The question is at which biaxial strain in the (001) plane the maximum zone-centre phonon frequency without LO shift of ZnCr2O4 (spinel) reaches 821.6 cm⁻¹, within 3.0 cm⁻¹. Calculations with rigid-ion Morse in LAMMPS are used to answer it. Calculations are available only at -2.4, -1.2, 0, +1.2 and +2.4 %.

The first setting tried is −1.2 %. It gives 858.8 cm⁻¹. Since the value is too high and one run gives no trend, a further run follows at +1.2 %. It gives 833.5 cm⁻¹. The last two runs define a straight line that meets the target at roughly +2.3 %. The setting +2.4 % lies closest to this. It gives 821.1 cm⁻¹. This meets the target of 821.6 cm⁻¹ within the tolerance. Three runs were needed in total.